## Reaching a chosen minimum direct gap in Sr2ZrTiO6 (I4/m) by adjusting biaxial strain in the (110) plane

The question here concerns Sr2ZrTiO6 (I4/m): what biaxial strain in the (110) plane brings its minimum direct gap to 2.713 eV, give or take 0.010 eV? Calculations with PBEsol, carried out in VASP, provide the answer. Before these calculations, the crystal structures had been relaxed with a different method, namely PBE. For this question we are restricted to runs at -3, -1.5, 0, +1.5 and +3 %.

A first calculation at 0 % returns 2.591 eV. The result is too low, but a single run leaves the direction open. A second calculation at -3 % gives 2.708 eV. The result is close enough to the target value of 2.713 eV to fall within the tolerance, and the search is complete after two runs.